# Density of YSc2InN4 (I-4m2) as a function of biaxial strain in the (001) plane

The target is a density of 6.055 g/cm³ for YSc2InN4 (I-4m2), to within 0.010 g/cm³. The setting varied is biaxial strain in the (001) plane, and each run uses LDA in SIESTA 5.4.2. Of all possible settings, only -1, 0, +1 and +2 % are covered by calculations.

At +1 %, the starting point, the result is 5.900 g/cm³. At this point the value is too low. From physics, stretching a crystal usually lowers its density, so 0 % comes next, with a result of 5.981 g/cm³.

On a straight line through the previous two results the target falls at about -0.9 %. Running at -1 %, the nearest setting, gives 6.062 g/cm³. Here the result is close enough to 6.055 g/cm³ to fall within the tolerance, which ends the search.